Among 10 films that contain silver, which one has an electron affinity of 4.91 eV (within 0.03 eV)? We compute candidates singly with LDA in GPAW. All structures were relaxed with PBEsol before these calculations.

Earlier calculations give the band gap of each candidate, as the following table lists.

| candidate | crystal structure | film | band gap (eV) |
|---|---|---|---|
| Na2AgH3S3(100) | – | 11 Å, Ag at the surface | 1.493 |
| Li3Ag2I5(110) | – | 10 Å, Ag at the surface | 1.589 |
| GaAgSe2(110) | I-42d | 8.4 Å | 1.323 |
| TaAgO3(11-20) | R-3c | 5.5 Å | 2.082 |
| AgBiO2(010) | C2/m | 3.5 Å | 1.850 |
| BaTiAg2Se4(001) | I222 | 8.4 Å | 1.054 |
| AgGaS2(110) | I-42d | 4.0 Å | 2.443 |
| AgBiTeO(100) | P4/nmm | 8.1 Å | 0.245 |
| AgCl(001) | rock salt | 16.3 Å | 0.712 |
| GaAgTe2(110) | I-42d | 8.9 Å | 1.200 |

We let earlier results guide the choice: for films that contain silver, the electron affinity is mostly smaller where the band gap is larger.

1. First we compute Na2AgH3S3(100) and find an electron affinity of 4.43 eV.
2. Since the value is too low, we choose AgCl(001), with a smaller band gap of 0.712 eV, and obtain 4.91 eV.

That matches the target 4.91 eV within the tolerance, and the search stops at this crystal after two runs.